Identification of a crystal with a specified density among crystals of space group I4/mcm that contain oxygen

A density of 6.0 g/cm³, within 0.2 g/cm³, is the target of this search among 16 crystals of space group I4/mcm that contain oxygen. For each candidate, the density is obtained from a separate SevenNet-0 calculation in SevenNet 0.13.0. Before the search, the mean atomic mass of each candidate is already available, as shown in the following table.

```
candidate,mean atomic mass (u)
GaInO3,47
MgTiO3,24
LaLuO3,72
KBa4Bi3O,137
ZnSnO3,46
CaRuO3,38
PbTiO3,61
MgZrO3,33
AlInO3,38
MgHfO3,50
AlGaO3,29
SrTiO3,37
MgSnO3,38
Ba3HfO5,74
LaGaO3,51
YGaO3,41
```

Among crystals of space group I4/mcm that contain oxygen, earlier results show that the density is mostly higher where the mean atomic mass is higher. The candidates are chosen with this in mind. A first calculation is made for SrTiO3, yielding 5.0 g/cm³. A higher mean atomic mass is sought in the next candidate because the last result lies below the target. This leads to PbTiO3, with 61 u, which gives 8.0 g/cm³. Drawing a straight line through the last two points, the target should sit near a mean atomic mass of 45 u. ZnSnO3 is nearest among those left, with 46 u, and comes out at 6.3 g/cm³. A linear estimate from the last two results places the target near a mean atomic mass of 43 u. The closest remaining candidate is YGaO3, at 41 u, which yields 6.1 g/cm³. This is within the tolerance around the target of 6.0 g/cm³, so this crystal is the one sought. The search is ended after four runs.